## Target volume per atom for SiGe2SnO8 (C2/m): search over the biaxial strain in the (001) plane

The aim is to find the biaxial strain in the (001) plane at which SiGe2SnO8 (C2/m) has a volume per atom of 9.64 Å³, to within 0.03 Å³. Calculations use LDA in the unnamed plane-wave code. Only the settings -3, -1.5, 0, +1.5 and +3 % can be used.

The first run, at +1.5 %, gives 9.50 Å³. The current result is too low. It is known that stretching a crystal usually gives it more volume. This points to +3 %, which gives 9.63 Å³. That is close enough to 9.64 Å³. No further runs are needed.